Target: an elastic constant C33 of 310 GPa ± 9 GPa, sought among 8 crystals of space group P4_2/mmc. Each candidate is a separate PBE calculation in VASP. Values of volume per atom from earlier calculations are listed for every candidate below.

```
candidate	volume per atom (Å³)
NiCu2O3	10.835
SrLiN	18.287
SrHgN	22.556
PdO	12.900
SrInN	22.713
PdS	19.259
SrAgN	20.202
LiPbN	17.329
```

Earlier results for crystals of space group P4_2/mmc show that those with a larger volume per atom mostly have a lower elastic constant C33, and this guided the choice of candidates.

Starting with LiPbN, the calculated elastic constant C33 is 109 GPa. The value is below the target, so NiCu2O3 is chosen for its smaller volume per atom of 10.835 Å³. Its result is 352 GPa. Draw a straight line through the last two results. It reaches the target near a volume per atom of 11.957 Å³. The closest remaining candidate is PdO (12.900 Å³), and it gives 305 GPa. PdO meets the target with 305 GPa, after three runs.